**Selection of crystals that contain tungsten with a given density**

The aim is to find, among 10 crystals that contain tungsten, one with a density of 11.2 g/cm³ within 0.4 g/cm³. Candidates are calculated one after the other with PET-OMAD-S in UPET. The mean atomic mass of each candidate is already known and is listed below.

| candidate | mean atomic mass (u) |
|---|---|
| W2Se3O3 (Cmmm) | 81.57 |
| TiWO4 (I-4m2) | 49.28 |
| HfTi2WSi4 (Pm) | 71.30 |
| W2Te3O3 (Cmmm) | 99.81 |
| Ti2WGe6 (C222) | 79.48 |
| Li6WSiO8 (Pm) | 23.85 |
| V3W (Fm-3m) | 84.17 |
| TaWB2 (R-3m) | 96.60 |
| Hf3WCN3 (P4mm) | 96.67 |
| VWSn2S8 (C2/m) | 60.72 |

The choice is guided by earlier results for crystals that contain tungsten, in which a higher mean atomic mass mostly coincides with a higher density. For the first candidate, V3W, the density comes out as 10.3 g/cm³. The result falls short of the target. The next candidate therefore has a higher mean atomic mass: Hf3WCN3 (96.67 u), which gives 14.3 g/cm³. This is too high, so a crystal with a lower mean atomic mass is next: TaWB2, with a mean atomic mass of 96.60 u. It gives 14.1 g/cm³. After three runs, the search was closed without finding the sought crystal. The results indicate that a match requires mean atomic mass from 84.17 u to 96.60 u. None of the candidates not yet computed lies within these bounds. The best result was 10.3 g/cm³, obtained for V3W.